At which share of Ga replaced by Al does Ga2Au (antifluorite) have a lattice parameter a of 6.034 Å, within 0.004 Å? Calculations with PBEsol in VASP 6.6.1 provide the answer. The calculations can only be run at the following settings: 0, 37.5, 50, 75 and 100 %.

The first run, at 0 %, gives 6.087 Å. Since the first run, made at the end of the range, gave a value that was too high, every setting that could lower it lies on the same side. We take 50 % next and find 6.018 Å. From a straight line through the two latest points, the target should lie near 38 %. The closest setting available, 37.5 %, yields 6.033 Å. This agrees with the target within the tolerance, which concludes the search.